Task: among 9 sheets that contain hafnium, find one with a work function of 5.667 eV (tolerance 0.020 eV). Method: rVV10, in the unnamed code, one candidate per run. The mean nearest-neighbour distance of each candidate is known from earlier calculations:

```
candidate           form  mean nearest-neighbour distance (Å)
Hf2Te3S         2 layers                                 2.73
HfTaNb2S8       2 layers                                 2.50
ZrHfTe2Se2  single layer                                 2.78
HfSnTe2Se2      2 layers                                 2.82
Hf3TiTe8        2 layers                                 2.87
ZrHfV2Se8   single layer                                 2.59
HfTi2Se6    single layer                                 2.61
HfTiSe4         2 layers                                 2.62
Hf3TaSe6S2      2 layers                                 2.62
```

Among sheets that contain hafnium, a larger mean nearest-neighbour distance has mostly gone with a smaller work function in earlier results. The choice of candidate follows this trend.

The first candidate is Hf3TiTe8. Its work function: 4.972 eV.

The result falls short of the target. Next: ZrHfV2Se8, whose mean nearest-neighbour distance is smaller (2.59 Å). Result: 5.580 eV.

Too low, so a crystal with a smaller mean nearest-neighbour distance is next: HfTaNb2S8, with mean nearest-neighbour distance 2.50 Å. It gives 5.656 eV.

The target is 5.667 eV, and this crystal meets it. Total: three runs.